The question addressed was at which biaxial strain in the (100) plane the volume per atom of Pt4SiGe3 (Pm) attains 16.26 Å³, within 0.02 Å³. It was answered by r2SCAN calculations performed with VASP. No runs can be carried out except at 0, +1, +2 and +3 %.

At 0 %, a value of 16.11 Å³ was obtained in the first run. A value that is too low has been obtained up to this point. Since stretching a crystal usually gives it more volume, the setting +1 % is selected next, and the result is 16.26 Å³. The tolerance is met, and the search is concluded with two runs in total.